Question: at which pressure does the volume per atom of InN (zinc blende) reach 15.48 Å³, within 0.06 Å³? We answer this with rSCAN calculations in GPAW. Only the settings 0, 5, 10 and 15 GPa are available for runs.

Run 1 is at 10 GPa and gives 14.58 Å³. The last result is too low. The relevant physics is that pressure lowers the volume per atom. 0 GPa lies on the side this suggests. Its result is 15.51 Å³. That is within the tolerance of the target. The search ends here.